Target: an elastic constant C11 of 264.75 GPa ± 2.00 GPa for GeO2 (rutile). Setting varied: biaxial strain in the (001) plane. Method: PBEsol in Quantum ESPRESSO. Runs are available only at -0.5, 0, +0.5 and +1 %.

We begin at 0 % and obtain 290.83 GPa. Since the result lies above the target and the direction of change is not yet known, a second run follows at +0.5 %: 279.99 GPa. The last two results, joined by a straight line, point to about +1.20 %. We run the nearest available setting, +1 %, and obtain 265.76 GPa. The search is complete after three runs, since this value is within the tolerance.